Among 9 crystals of space group R3m, a crystal with a minimum direct gap of 5.0 eV, within 0.2 eV, is sought. Candidates are calculated one after the other with HSE06@PBE in GPAW. The structures used here had been relaxed beforehand with r2SCAN. For all candidates, the mean atomic mass is known in advance. The values are given in the following table.

| candidate | mean atomic mass (u) |
|---|---|
| CsGeI3 | 117 |
| RbGeI3 | 108 |
| Sn4Se3S5 | 73 |
| Y2ZnP2Br2 | 66 |
| KNbO3 | 36 |
| RbYBr2Cl2 | 68 |
| SiGeSn2O8 | 39 |
| NaNbO3 | 33 |
| KGeI3 | 98 |

Among crystals of space group R3m, a higher mean atomic mass has mostly been found together with a smaller minimum direct gap in earlier results. The choice of the next candidate is guided by this.

A first calculation was made for CsGeI3, giving 1.3 eV. The value is too low. The search moves to a lower mean atomic mass. For Y2ZnP2Br2, with 66 u, the result is 0.9 eV. Contrary to the rule of thumb, Y2ZnP2Br2 gave a value further from the target, which shows that the mean atomic mass does not decide the matter alone. The search was then continued. To bring the result up, a candidate with a lower mean atomic mass is needed. The next calculation is for KNbO3, with a mean atomic mass of 36 u, and gives 5.0 eV. The target of 5.0 eV is met by this crystal, so the search is ended here.